Maximum zone-centre phonon frequency without LO shift across crystals of four elements and the search for a target value

Using PET-OMat-S in UPET 0.3.1, the maximum zone-centre phonon frequency without LO shift of 15 crystals of four elements is calculated one at a time until one comes to 124.4 cm⁻¹, within 30.0 cm⁻¹.

From earlier calculations, the bulk modulus of each candidate is already known. Here they are:

```
candidate    structure  bulk modulus (GPa)
NiCuIrRu          Pmm2              229.92
W2SiGeO8          Cmm2              223.95
YSc4InN6          P4mm              170.87
In3AsPN           P3m1               62.84
Zr2TaSiC2         P3m1              185.03
NaLaPI          P4/mmm               39.33
ZrTaNb4N6         C2/m              275.98
CsSnI2Cl          Pmmm               15.09
NaAlHg2S4        I-42m               44.77
Ca2MgHgPd         Imm2               42.40
Ni2Pt4SiGe2       Amm2              172.21
LaCeB8C4        I4/mmm              219.72
Y3Sc4AlN8           Pm              162.68
MnCu3Se2S2        Cmm2               30.82
TaNbMoC3          Imm2              301.32
```

What helps here is that, for crystals of four elements, earlier results show a higher bulk modulus mostly going with a higher maximum zone-centre phonon frequency without LO shift. I picked candidates on that basis.

I started with YSc4InN6, which gave 626.8 cm⁻¹.

The value is too high, so the next choice was CsSnI2Cl, whose bulk modulus is lower at 15.09 GPa. It came out at 106.3 cm⁻¹.

That matches the target of 124.4 cm⁻¹ within the tolerance, so this is the crystal I was looking for. It took two runs to find it.